Calculations with PBEsol in VASP 6.6.1 are made, candidate by candidate, to find which of 9 crystals of space group Cm reaches a minimum direct gap of 1.65 eV within 0.04 eV. For each candidate, the mean nearest-neighbour distance has been obtained in earlier calculations. The values are as follows.

| candidate | mean nearest-neighbour distance (Å) |
|---|---|
| Mg6TeSe2S3 | 2.49 |
| Sc4In3N7 | 2.23 |
| Mg5HgTe2Se3S | 2.58 |
| Cs2BrClO6 | 1.91 |
| HfTiN2O | 2.02 |
| Ga2InAsP2 | 2.40 |
| Zn3SeS2 | 2.34 |
| ScGaBN3 | 1.73 |
| Cd7HgS8 | 2.53 |

A trend is known from earlier results for crystals of space group Cm: a larger mean nearest-neighbour distance mostly goes with a smaller minimum direct gap. It is applied here to guide the choice.

The search starts with Sc4In3N7, which gives 1.71 eV. As the last value lies above the target, Zn3SeS2, with a larger mean nearest-neighbour distance of 2.34 Å, follows. It yields 1.66 eV. The crystal sought is thereby found, and no further candidates are examined.